At which share of In replaced by Al does the formation energy of GaIn3Sb2As2 (Pmm2) come to -0.2223 eV/atom, within 0.0050 eV/atom? This was determined from PBE+D3(BJ) calculations performed in SIESTA 5.4.2. Runs are available at 0, 33.3, 66.7 and 100 % and at no other settings.

The first run was performed at 0 % and gave -0.1156 eV/atom.

An extreme setting was used for the first run, and its value exceeded the target. The remaining candidates therefore all lay to one side of it. Moving to 33.3 % gave -0.1441 eV/atom.

As the shift was in the right sense but too small, the search continued to 100 %, where the value was -0.2203 eV/atom.

The result is within the tolerance, and no further runs were needed. In total the search took three runs.

For reference, the runs described above are summarised below in chronological order.

```
share replaced (%)  formation energy (eV/atom)
0                                      -0.1156
33.3                                   -0.1441
100                                    -0.2203
```